# SnSeS (P3m1): finding the biaxial strain in the (0001) plane that gives a target strain normal to the plane

At which biaxial strain in the (0001) plane does the strain normal to the plane of SnSeS (P3m1) come to 2.15 %, within 0.20 %? This is determined here by calculations with SevenNet-0+D3(BJ), carried out in SevenNet. Runs can be performed at -1.6, -0.8, +0.8 and +1.6 %, and at no settings in between.

At +1.6 %, the first calculation gives a value of −1.72 %. At this point the result is too low. It is known that a crystal that is stretched in a plane usually gets thinner across it. This points the search toward +0.8 %, where the value is −0.88 %.

From the last two runs, a linear estimate puts the target at about −2.09 %. The closest setting available is −1.6 %, and there the result is 2.24 %. The result lies within the tolerance, and the search is complete after three runs.

The table below lists all runs described above, in the order in which they were made.

| strain (%) | normal strain (%) |
|---|---|
| 1.6 | −1.72 |
| 0.8 | −0.88 |
| −1.6 | 2.24 |